Searching crystals of three elements for a crystal with the wanted band gap

You want to know which of 14 crystals of three elements comes to a band gap of 2.829 eV, give or take 0.100 eV. I work through them one at a time with r2SCANh in VASP. The structures come from an earlier relaxation with r2SCAN, not with the method used here. For each candidate, the mean atomic mass is already known. The table gives it.

| candidate | mean atomic mass (u) |
|---|---|
| YCuS2 (P-4m2) | 54 |
| Cs2SnCl6 (Fm-3m) | 66 |
| RbCdP (P4/nmm) | 76 |
| ScCuS2 (P-4m2) | 43 |
| ScPdSb (half-Heusler) | 91 |
| Cu2HgI4 (P-42m) | 119 |
| Ag3AsS4 (I-42m) | 66 |
| WSnO5 (Pm) | 55 |
| NaMgP (P4/nmm) | 26 |
| VCu3O4 (I-42m) | 38 |
| TiPdSn (half-Heusler) | 91 |
| Ca2MgSe3 (Cc) | 57 |
| InAgSe2 (I-42d) | 95 |
| YNiSb (half-Heusler) | 90 |

Among crystals of three elements, a higher mean atomic mass mostly goes with a smaller band gap, according to earlier results. That guides which candidate I try.

1. First comes InAgSe2. Its band gap is 0.922 eV.
2. That is too low, so I take a crystal with a lower mean atomic mass next: YCuS2, whose mean atomic mass is 54 u. It gives 2.326 eV.
3. Going by a straight line through the last two results, the target lies near a mean atomic mass of 39 u. The closest remaining candidate is VCu3O4, at 38 u, which gives 1.323 eV.
4. The result for VCu3O4 moves away from the target, against the rule of thumb, so the mean atomic mass is not all that counts. Since the result lies below the target, I pick NaMgP, whose mean atomic mass is lower at 26 u. It gives 2.798 eV.

That is within the tolerance, so this is the crystal the search was for.